There are 9 crystals of space group C2/m. We need one with a maximum zone-centre phonon frequency without LO shift of 546.29 cm⁻¹ within 20.00 cm⁻¹. Each candidate is run separately with PET-OMat-S in UPET. From earlier calculations, the volume per atom of every candidate is known. It is listed below.

| candidate | volume per atom (Å³) |
|---|---|
| Co2IrRu | 12.631 |
| ZrTa3C4 | 11.611 |
| Zr2NbWC4 | 11.849 |
| GaIn5Sb6 | 28.245 |
| Hf2WMoN4 | 11.000 |
| SiGe2Sn3N8 | 11.581 |
| Co3IrSi8 | 13.616 |
| Zr2Si3Pb | 18.981 |
| CrW7 | 15.676 |

Earlier results for crystals of space group C2/m show that a larger volume per atom mostly goes with a lower maximum zone-centre phonon frequency without LO shift. This guides the choice. Run 1 is CrW7. The maximum zone-centre phonon frequency without LO shift comes out at 247.99 cm⁻¹. Below target. Next candidate: Hf2WMoN4, whose volume per atom is smaller at 11.000 Å³. Result: 544.31 cm⁻¹. That matches the target of 546.29 cm⁻¹. This is the crystal sought.